Here it is shown how the biaxial strain in the (001) plane can be found at which the Fermi velocity of MnAl2Co (P4/mmm) equals 3.21 ×10⁵ m/s to within 0.02 ×10⁵ m/s. Each run is a calculation with PW91 in VASP. The choice of settings is limited, since a run can be set up only at -2.4, -1.2, 0, +1.2 and +2.4 %.

The search is started at -1.2 %, where 2.85 ×10⁵ m/s is obtained.

This value is too low. From a single run it cannot be told in which direction to go, so a second run is made at -2.4 %. It gives 2.63 ×10⁵ m/s.

The next setting is found with a straight line through the last two runs, which meets the target at about +0.8 %. At +1.2 %, the nearest setting available, a value of 3.15 ×10⁵ m/s is obtained.

Moving in the same direction as before, the next run is made at +2.4 %. This is done because the last step went the right way but not far enough. It gives 3.21 ×10⁵ m/s.

The required accuracy has been reached, and the search is finished with four runs.